## How the pressure can be chosen to give SiGe (Pmma) a set minimum direct gap

Our aim is to find the pressure at which SiGe (Pmma) has a minimum direct gap of 1.110 eV, within 0.005 eV. To this end we carry out a series of HSE06 calculations in PySCF 2.15.1. All crystal structures had first been relaxed with PBEsol, and the calculations were then carried out on those structures. The only settings at which we can run the calculation are 0, 1.5, 3 and 6 GPa.

The search opens with a run at 0 GPa, which gives 1.157 eV. The first run was made at one end of the range of settings, and its value came out too high. Only settings on one side of it are left to try, so we turn next to 3 GPa, which gives 1.112 eV. Since this is within the tolerance of the target, the search ends at this point.